# A crystal with a set elastic constant C12 among crystals of two elements

Goal: among 17 crystals of two elements, one with an elastic constant C12 of 111.4 GPa, within 6.0 GPa. Candidates run one by one with LDA in CP2K 2026.2.

The table gives the mean nearest-neighbour distance of each candidate, taken from earlier calculations.

```
candidate	structure	mean nearest-neighbour distance (Å)
CuO	zinc blende	1.92
AsI3	P-31m	2.84
CaGe2	R-3m	2.68
SiS2	P3_221	2.13
Si5C3	P-43m	1.97
Al2Ni	antifluorite	2.41
SiGe	P-6m2	2.36
Cr3Ge2	P-6m2	2.29
LaSb	rock salt	3.21
Sn3N4	P6_3/m	2.00
AlAs	wurtzite	2.44
NiGe2	fluorite	2.43
K2Te	antifluorite	3.45
GaTe	rock salt	2.89
AlSb	Pa-3	2.62
Ge3Pb	P3m1	2.50
HgSe	zinc blende	2.63
```

For crystals of two elements, earlier results link a larger mean nearest-neighbour distance mostly to a lower elastic constant C12, which guides the next choice.

Beginning with AlAs, the result is 50.4 GPa.

That is too low, so the next candidate has a smaller mean nearest-neighbour distance: Si5C3, with 1.97 Å. It gives 108.8 GPa.

It is within tolerance, so this is the crystal sought.